### Selecting among crystals of two elements by effective hole mass

The search covers 8 crystals of two elements and stops at one whose effective hole mass is 0.75 mₑ, within 0.03 mₑ. Calculations use LDA in Quantum ESPRESSO, one candidate per run. Before these calculations, all structures had been relaxed with r2SCAN+D3(BJ). Values of the band gap, known from earlier calculations, are available for every candidate:

| candidate | band gap (eV) |
|---|---|
| MoS2 (P6_3/mmc) | 0.8 |
| YCl3 (C2/m) | 4.3 |
| SiS2 (P4_2/nmc) | 1.4 |
| MoSe2 (P6_3/mmc) | 0.8 |
| HSe (P4_12_12) | 2.2 |
| ScCl3 (R-3) | 3.5 |
| HO (P4_12_12) | 4.1 |
| GeS2 (P4_2/nmc) | 0.9 |

Among crystals of two elements, a larger band gap mostly goes with a larger effective hole mass, according to earlier results. This guides the choice of candidates.

The first run, for GeS2, yields an effective hole mass of 0.97 mₑ.

The result is too high, so the next candidate has a smaller band gap: MoS2, with 0.8 eV. It gives 0.74 mₑ.

That is within the tolerance, which ends the search with this crystal.